Calculations with PBE, performed in VASP, are used to find the shear strain between [110] and [001] at which CsH (CsCl type) has a maximum zone-centre phonon frequency without LO shift of 294.23 cm⁻¹, allowing a deviation of 1.00 cm⁻¹. Calculations are available only at the settings 0, +0.75, +1.5 and +2.25 %.

The first run, at +2.25 %, gives 311.70 cm⁻¹. First run: extreme setting, value too high. Only the settings on one side remain, so +0.75 % comes next. Result: 294.61 cm⁻¹. Since this value is within the tolerance of the target value, no further runs are needed.